This section locates, by PBE calculations in Quantum ESPRESSO, the biaxial strain in the (100) plane for which the minimum direct gap of Zn3CdSe2S2 (Cmm2) equals 1.04 eV within 0.02 eV. Calculations are available only at 0, +0.8, +1.6 and +2.4 %.

Starting at 0 %, we obtain 1.16 eV. Because the first run, at the end of the range, produced a value above the target, the search continued on the only side left. The run at +1.6 % gave 0.99 eV. A straight line through the two most recent points meets the target near +1.13 %. The run at +0.8 %, the nearest possible setting, yields 1.07 eV. The target of 1.04 eV lies between the results for +0.8 % and +1.6 %, which are neighbouring settings, but neither is within the tolerance. The closer one is +0.8 %, with 1.07 eV. Linear interpolation between the two reaches the target at about +1.10 %.